## Selecting films with (100) faces by ionisation energy

Which of 13 films with (100) faces has an ionisation energy of 5.98 eV, within 0.10 eV? Candidates are calculated one after another with PBEsol in VASP.

From earlier calculations, the band gap of every candidate is already known:

```
candidate        crystal structure                     film  band gap (eV)
SrCa2F6(100)                I4/mmm                    3.9 Å           6.01
MgTa2O6(100)              P4_2/mnm                    9.5 Å           3.27
Ga3In2As5(100)                  C2                    9.2 Å           0.68
GdGa2InO6(100)                   –  13 Å, Gd at the surface           1.67
AgAuS(100)                    Cmcm                    8.9 Å           1.07
RbTlO(100)                  P4/nmm                   12.7 Å           0.54
MgZn4S5(100)                   I-4                   17.1 Å           1.60
Al2InSbAs2(100)               Imm2                    8.4 Å           0.89
AlCuO2(100)                 Pna2_1                   10.4 Å           1.20
SiGe(100)                     Pmma          9.8 Å, H-capped           0.99
GaInN2(100)                 Pmn2_1                    6.7 Å           0.94
GaInSb2(100)                Pmn2_1                    4.4 Å           1.28
Al4InSb4P(100)                 I-4                   19.2 Å           0.69
```

In earlier results for films with (100) faces, crystals whose band gap is larger mostly had a higher ionisation energy. The search follows this rule within the family.

The search opens with Al2InSbAs2(100), whose ionisation energy comes out as 4.99 eV. With the result too low, GdGa2InO6(100) is chosen for its larger band gap of 1.67 eV. It returns 5.93 eV. The search ends here, since this crystal meets the target of 5.98 eV.